### Determination of the share of S replaced by Se at which HfS2 (single layer) attains a target ionisation energy

For HfS2 (single layer), the share of S replaced by Se giving an ionisation energy of 6.0 eV, with a tolerance of 0.1 eV, was searched for. The calculations were carried out at the PBE level using GPAW 26.7.0. For this search, computations are limited to the settings 0, 25, 50, 75 and 100 %.

A first calculation was made at 75 %, yielding 5.7 eV. With the value below the target and only one run available, a second point was required. At 25 %, 6.0 eV was obtained. The tolerance is met, and the search is concluded with two runs in total.